At which biaxial strain in the (110) plane does the electronic permittivity of ZrSiO4 (I4_1/amd) come to 4.22, within 0.01? We answer this with calculations using PBEsol in the unnamed code. We restrict the calculations to the settings 0, +1.5, +3 and +4.5 %, since the setup admits no others.

The first run, at 0 %, gives 4.19. The value from the first run is too low. That run used an extreme setting, so the search moves to the one side left open and tries +3 %. The result is 4.26. A linear estimate from the last two runs places the target near +1.3 %. We run at +1.5 %, the closest setting available, and obtain 4.22. The result meets the target of 4.22 within the tolerance, so the search stops here.